### Screening crystals of space group Cmmm by density of states near the Fermi level

The target is a density of states near the Fermi level of 0.53 states/eV per atom, with a tolerance of 0.02 states/eV per atom, among 9 crystals of space group Cmmm. Each candidate is calculated separately with r2SCAN+SOC in VASP. All geometries come from an earlier relaxation with r2SCAN. The following list gives the mean atomic mass of each candidate, known in advance.

\begin{tabular}{lr}
\hline
candidate & mean atomic mass (u) \\
\hline
NbW3 & 161.11 \\
IrRuO4 & 59.55 \\
Ta3Nb & 158.94 \\
NbRe3 & 162.88 \\
SrCo2O3 & 42.25 \\
SrCu2O3 & 43.78 \\
VIrO4 & 51.19 \\
NbMo3 & 95.19 \\
WMo3 & 117.92 \\
\hline
\end{tabular}

Among crystals of space group Cmmm, a higher mean atomic mass has mostly gone with a higher density of states near the Fermi level in earlier results, so the next candidate is chosen accordingly.

I started with IrRuO4 and got a density of states near the Fermi level of 0.45 states/eV per atom. To bring the value up, the next candidate has a higher mean atomic mass: NbMo3 (95.19 u). The result is 0.47 states/eV per atom. Since the value falls short, a candidate with a higher mean atomic mass comes next. That is WMo3 (117.92 u), which gives 0.54 states/eV per atom. That result is within the tolerance of the target, so this is the crystal the search was after.